Using SevenNet-0+D3(BJ) in SevenNet, we calculate the formation energy of 14 crystals of three elements one by one until one reaches -2.42 eV/atom, within 0.09 eV/atom. The table below lists the volume per atom of each candidate, taken from earlier calculations.

| candidate | volume per atom (Å³) |
|---|---|
| Hf3TiSe8 (P1) | 21.601 |
| HfTi3O8 (P2/c) | 12.162 |
| Si3SnO8 (P3) | 17.475 |
| Al2InN3 (Immm) | 9.795 |
| GeSnO4 (P2_1/c) | 10.900 |
| BiSbTe3 (R3m) | 32.440 |
| GaSbAs2 (R3m) | 27.368 |
| Zr3HfSe8 (I-42m) | 23.109 |
| Li2Ge2O5 (Ccc2) | 12.693 |
| Mo4Te3Se5 (Pm) | 22.015 |
| Zn6Te5Se (C2) | 27.235 |
| Li2SnO3 (Cmc2_1) | 11.996 |
| Mg4H2O5 (P-3m1) | 8.671 |
| AlGaO3 (Cm) | 10.081 |

Earlier data on crystals of three elements show a tendency that helps here. Those with a larger volume per atom mostly also have a higher formation energy, and the next candidate is chosen accordingly. The first candidate is GeSnO4, with a formation energy of -1.76 eV/atom. Because this is too high, we try Mg4H2O5, which has a smaller volume per atom (8.671 Å³), and obtain -2.39 eV/atom. The search ends with this crystal, after two runs.